The mean nearest-neighbour distance of CuAuSn8 (C222) is to be brought to 2.823 Å, within 0.002 Å, by varying the biaxial strain in the (100) plane. Each run is a PBE calculation in SIESTA 5.4.2. The accessible settings are limited to -3.6, -2.4, -1.2 and 0 %.

Starting at 0 %, the result is 2.836 Å. The result so far is too high. As stretching a crystal usually moves its atoms apart, the search moves to -2.4 %, which yields 2.816 Å.

A straight line through the last two runs reaches the target at about -1.6 %. The nearest available setting is -1.2 %, which gives 2.827 Å. The target 2.823 Å lies between the results of the neighbouring settings -2.4 % and -1.2 %, yet both miss the tolerance. Closest: -1.2 %, giving 2.827 Å. Linear interpolation puts the target at about -1.6 %.

The table lists every run, in order of execution.

```
strain (%)  mean nearest-neighbour distance (Å)
0                                         2.836
-2.4                                      2.816
-1.2                                      2.827
```